The target is a volume per atom of 12.26 Å³ ± 0.03 Å³ for LiRh (WC type). The biaxial strain in the (0001) plane is varied and each setting is evaluated with PBEsol in VASP. Calculations are available only at the following settings: -3, -2, -1 and 0 %.

At 0 %, the initial calculation yields 12.91 Å³. It is known that stretching a crystal usually gives it more volume. As the value so far is too high, the search moves to -1 %, which gives 12.69 Å³.

Taking the last two results as linear gives about -3.0 % for the target. The nearest available setting is -3 %, with 12.25 Å³. This meets the target of 12.26 Å³ within tolerance, and the search stops.